The biaxial strain in the (0001) plane giving SrCN2 (R-3m) a band gap of 5.584 eV (within 0.003 eV) is sought. Each run uses mBJ in VASP 6.6.1. Geometry from a prior relaxation with PBEsol. Runs are available only at -1.6, -0.8, 0, +0.8 and +1.6 %.

Initial setting 0 %, result 5.535 eV. Too low. One run does not show the direction, so a second run at -0.8 %: 5.482 eV. From a linear fit to the last two runs, target near +0.74 %. Closest setting +0.8 % gives 5.584 eV. The result is close enough to 5.584 eV. Search ends.

Summary of all runs above, oldest first:

\begin{tabular}{lr}
\hline
strain (\%) & band gap (eV) \\
\hline
0 & 5.535 \\
-0.8 & 5.482 \\
0.8 & 5.584 \\
\hline
\end{tabular}